Selecting from films that contain arsenic by ionisation energy

The aim is to find, among 11 films that contain arsenic, one with an ionisation energy of 6.9 eV (tolerance 0.1 eV). Candidates are calculated one by one using PBE+D3 in GPAW 26.7.0. The crystal structures had been relaxed beforehand with PBEsol, not with the method used for these calculations. The candidates and their band gaps, as obtained in earlier calculations, are as follows:

| candidate | crystal structure | film | band gap (eV) |
|---|---|---|---|
| Al3Ga2As3P2(010) | Cm | 5.9 Å | 0.3 |
| Hg2AsI(11-20) | R3m | 6.8 Å | 1.7 |
| AlAs(110) | zinc blende | 6.0 Å | 0.3 |
| ZnSnSbAs(110) | – | 9 Å, As at the surface | 0.3 |
| BiAsO4(001) | I4_1/a | 8.7 Å | 2.6 |
| Ga2AsP(110) | I-42d | 5.9 Å | 0.3 |
| Cd2AsCl(11-20) | P3m1 | 6.6 Å | 1.0 |
| GaInSbAs(11-20) | P3m1 | 6.4 Å | 0.4 |
| AlInSbAs(11-20) | R3m | 6.5 Å | 0.2 |
| MgSiAs2(110) | I-42d | 12.6 Å | 1.0 |
| InAs(110) | zinc blende | 6.4 Å | 0.4 |

The choice was guided by earlier results for films that contain arsenic: where the band gap is larger, the ionisation energy is mostly higher as well.

1. A first calculation for Ga2AsP(110) returns 5.2 eV.
2. As the result falls short of the target, the next candidate has a larger band gap. BiAsO4(001) (2.6 eV) yields 6.9 eV.

The search ends with this crystal, whose result is within the tolerance.